Which of the crystals of space group Imm2 has the wanted Fermi velocity: work so far

We are looking for a crystal among 9 crystals of space group Imm2 whose Fermi velocity is 3.8 ×10⁵ m/s, to within 0.3 ×10⁵ m/s. Each candidate is calculated with PBE in GPAW 26.7.0, one after the other. The crystal structures were relaxed beforehand with PBEsol, a different method from the one used for these values.

For each candidate we already know the mean atomic mass, as shown below.

```
candidate  mean atomic mass (u)
InAgSn                   113.80
InAgBi                   143.89
CoNiCu                    60.39
CoNiRu                    72.90
Ta2GeTe                  140.53
FeCoPt                   103.29
NiPtMo                   116.57
FeCoPd                    73.73
VNiPt                    101.57
```

We let earlier results guide the search. For crystals of space group Imm2, those with a higher mean atomic mass have mostly shown a higher Fermi velocity. We started with CoNiRu, which gives 2.5 ×10⁵ m/s. Too low. We therefore moved to a higher mean atomic mass and took FeCoPd, with 73.73 u. It yields 2.6 ×10⁵ m/s. That is too low, so the next candidate should have a higher mean atomic mass. We chose VNiPt, whose mean atomic mass is 101.57 u, and it gives 3.6 ×10⁵ m/s. The result lies close enough to 3.8 ×10⁵ m/s, which makes this crystal the one we wanted. The search ended after three runs.